Determination of the pressure that gives HfTiSi2 (Cmmm) a specified lattice parameter a

At which pressure does the lattice parameter a of HfTiSi2 (Cmmm) come to 3.7088 Å, within 0.0060 Å? Calculations with PBEsol, performed in VASP, are used to answer this. Only the following settings can be evaluated: 0, 5, 10 and 20 GPa.

A first calculation at 0 GPa yields 3.7415 Å. At this stage the result is too high. It is known that pressure usually shortens the lattice parameters. The search therefore moves to 10 GPa, where the value is 3.6745 Å. A straight line through the last two runs reaches the target at about 4.9 GPa. The nearest available setting is 5 GPa, which gives 3.7069 Å. This is within the tolerance of the target, and the search ends.

The following table records all runs described above, in chronological order.

```
pressure (GPa)   a (Å)
0               3.7415
10              3.6745
5               3.7069
```